### Screening crystals of space group P2_1/m for a given formation energy

Using PBEsol in VASP 6.6.1, we calculate the formation energy of 12 crystals of space group P2_1/m one by one until a value of −0.409 eV/atom, within 0.050 eV/atom, is found.

For each candidate, the mean nearest-neighbour distance from earlier calculations is given below.

```
candidate  mean nearest-neighbour distance (Å)
ZrHfTiN3                                  2.19
PtIrSiGe                                  2.42
In6Te7                                    2.93
Pd4Si3Ge                                  2.44
CoPtB2                                    2.01
BaCSNCl                                   2.00
HfNb                                      2.83
CdSb2                                     2.96
CoNiB2                                    1.94
Al3Ni                                     2.52
TaWMo2N2                                  2.14
Ni3Si2Ge                                  2.34
```

Earlier results for crystals of space group P2_1/m link a larger mean nearest-neighbour distance to a higher formation energy in most cases, and the candidates are chosen accordingly.

We start with TaWMo2N2, which gives −0.591 eV/atom. This is below the target, so a crystal with a larger mean nearest-neighbour distance is next: Ni3Si2Ge, with 2.34 Å. It gives −0.444 eV/atom. This crystal is therefore the one sought, found after two runs.